We want the in-plane stress of AlNi (C2/m) to come to 3.98 GPa, give or take 0.50 GPa, by changing the biaxial strain in the (010) plane. Each run is a calculation with r2SCAN in VASP 6.6.1. Only the following settings are available for runs: -2, -1, +1 and +2 %.

Starting at -1 %, we find -2.84 GPa. Because more stretching needs more tensile stress, a result that is too low points toward +1 %. Running at +1 %, we obtain 2.75 GPa.

Still short of the target, we go on in the same direction to +2 %, which yields 5.37 GPa. The available settings +1 % and +2 % are neighbours, and the target of 3.98 GPa lies between their results, yet neither result is within the tolerance. The closest of the two is +1 %, with 2.75 GPa. A straight line between the two results reaches the target at about +1.5 %.